This search concerns LiIr (WC type): which shear strain between [0001] and [11-20] gives a mean nearest-neighbour distance of 2.666 Å, within 0.002 Å? Each run is a SevenNet-l3i5 calculation in SevenNet 0.13.0. Only the settings 0, +2.25, +4.5 and +6.75 % are available, so the search is limited to these values.

The first run, at 0 %, gives 2.671 Å.

The value from the first run, made at the extreme setting, is too high. With only one direction left, we take +4.5 % next. The result is 2.646 Å.

The target lies between the results at 0 % and +4.5 %, so we run at +2.25 %, which lies between them. It gives 2.667 Å.

This is within the tolerance, so the search ends here.

For exactly 2.666 Å, interpolation between the runs suggests a setting of about +2.36 %.